Which of 10 crystals of space group R3m has a band gap of 4.216 eV, within 0.100 eV? We calculate the band gap one candidate at a time with PBE+D2 in Quantum ESPRESSO. Before the calculations, the structures were relaxed with PBE.

The mean atomic mass of each candidate is already known:

| candidate | mean atomic mass (u) |
|---|---|
| AlGaIn2Sb4 | 101.7 |
| Al2NiAg | 55.1 |
| KNbO3 | 36.0 |
| Zn3AlInO6 | 39.4 |
| Mg2Zn5O7 | 34.8 |
| YSc2InN4 | 43.7 |
| ScAlMgO4 | 22.9 |
| In2AsP | 83.9 |
| Mn2TeSe | 79.1 |
| NaNbO3 | 32.8 |

In crystals of space group R3m, a smaller band gap mostly goes with a higher mean atomic mass, according to earlier results. This guides the search. The first candidate is KNbO3. Its band gap comes out as 2.471 eV. Too low. Next is ScAlMgO4, whose mean atomic mass is lower, at 22.9 u. The result is 4.244 eV. This crystal is the one we were looking for.